Finding the biaxial strain in its plane that gives WMoS4 (single layer) a target band gap

For WMoS4 (single layer), we look for the biaxial strain in its plane giving a band gap of 1.48 eV, accepting results within 0.04 eV. The calculations use PBE in CP2K. Runs are possible at 0, +1, +2 and +4 % and at no other setting.

Starting at 0 % gives a value of 1.69 eV.

The first run used a setting at the end of the available range, and its result was too high. Only settings on one side therefore remain, and the next to try is +1 %, which gives 1.46 eV. The result is close enough to 1.48 eV, and the search stops here after two runs.